We look for a crystal among 15 crystals that contain aluminium whose effective electron mass is 0.13 mₑ, to within 0.02 mₑ. Each candidate is calculated separately with r2SCAN, using the unnamed plane-wave code. For each candidate, the band gap is known from previous calculations, as listed here.

```
candidate,band gap (eV)
Al2Ga4PN5 (C2),1.4
YAlN2 (P4/mmm),0.9
ScAlInN3 (Cc),2.8
Al3InN4 (Pm-3m),2.7
AlAuS2 (P6_3/mmc),2.0
K2NaAlF6 (Fm-3m),8.2
AlGaIn2Se6 (Cm),1.0
NaMgAlO3 (C2/c),3.4
Sc6AlGa3N10 (Amm2),0.8
Sc3Al3GaIn4BN12 (P3),1.7
Mg2AlInP2O10 (P2_1),4.5
Ba2Al3InO8 (P3),3.4
YScAlInO6 (R3),4.1
AlGa2In3As3P3 (P31c),0.6
Al4GaN5 (R-3m),4.0
```

Previous results for crystals that contain aluminium suggest a rule we can use here: a larger band gap mostly comes with a larger effective electron mass. We pick candidates accordingly.

1. Run 1: Al4GaN5, which gives 0.44 mₑ.
2. The result is above the target. We therefore choose a candidate with a smaller band gap, namely AlGa2In3As3P3 (0.6 eV), and obtain 0.10 mₑ.
3. A straight line through the two latest points gives a band gap of about 0.9 eV. The nearest candidate left is YAlN2 (0.9 eV), which gives 0.13 mₑ.

That meets the target of 0.13 mₑ, so the search stops with this crystal.